For AlGa3P4 (Pmm2), we seek the share of Ga replaced by In at which the band gap equals 1.078 eV within 0.030 eV, using PBE calculations in GPAW. For reference, the available settings are 0, 33.3, 50, 83.3 and 100 %, and no others.

The search starts at 100 %, with a result of 0.985 eV. Since the first run already used the outermost setting and fell short, only one side of the range is left to try. With 83.3 %, the value comes out at 1.067 eV. This falls within the tolerance, so the search is complete.